This entry records a search among 11 crystals that contain arsenic for a volume per atom of 12.2 Å³, within 0.4 Å³. I run PBE+U in VASP for one candidate at a time. Each candidate is listed with its mean atomic mass, known beforehand.

```
candidate     structure  mean atomic mass (u)
FeCu4As2O10         P-1                 36.46
Mn3AsO4F3            R3                 32.79
CdCoAs2O7          C2/c                 39.38
GdAuSbAs         P4/nmm                137.73
KFeAsO4      P2_12_12_1                 33.41
GdCo9As2       I4_1/amd                 69.79
Li3CoAs2O8       P2_1/c                 25.54
MgFeAs2O7            C2                 31.09
VFe2As3O12         Cmm2                 32.19
CdCo2As2O8         Fddd                 39.09
CsMnAs3O9            R3                 39.76
```

The choice is guided by earlier results for crystals that contain arsenic, where a higher mean atomic mass has mostly come with a larger volume per atom. The first run, on GdCo9As2, gives 12.7 Å³. That is too high, so I take a crystal with a lower mean atomic mass: CdCoAs2O7, with 39.38 u. It gives 15.7 Å³. CdCoAs2O7 did not behave as the rule of thumb predicts and moved the value away from the target. I conclude that the mean atomic mass is not everything and continue. To bring the value down I go to a lower mean atomic mass: Li3CoAs2O8 at 25.54 u gives 11.1 Å³. The last two results define a straight line that reaches the target at a mean atomic mass of about 28.85 u. Of the candidates not yet calculated, MgFeAs2O7 (31.09 u) is closest, and its result is 12.5 Å³. I stopped here, since this crystal fits the target of 12.2 Å³.